# Dependence of the mean nearest-neighbour distance of Li3Al2 (R-3m) on thickness of a film with (0001) faces

The thickness of a film with (0001) faces at which the mean nearest-neighbour distance of Li3Al2 (R-3m) reaches 2.673 Å, within 0.002 Å, is sought by calculations with PET-OMat-S in UPET. Calculations can be carried out at 4.7, 9.4, 14.1 and 18.8 Å and at no other settings.

The initial calculation is performed at 4.7 Å and yields 2.644 Å. The first run was made at one end of the available settings, and its value was too low. Only settings on one side remain, so 9.4 Å was run next. It gave 2.657 Å. The change was in the right direction but too small. A further step to 18.8 Å is made and gives 2.684 Å. The results at 9.4 Å and 18.8 Å bracket the target. A run at 14.1 Å is therefore made and yields 2.673 Å. The result is close enough to 2.673 Å, so the search is ended. In total, four runs were made.